The task is to find the biaxial strain in the (001) plane at which SiGeN2O (Cm) has a minimum direct gap of 3.65 eV, to within 0.03 eV. I use PBE in VASP for the runs. For the structures, I used the result of a relaxation with LDA done before these runs. Only the following settings can be used for a run: -1.5, 0, +1.5 and +3 %.

At 0 %, the first calculation yields 3.81 eV. That is too high, and one run does not tell me which way to go, so I make a second run at +1.5 %. It gives 3.65 eV. The search is complete after two runs, as the result falls within the tolerance.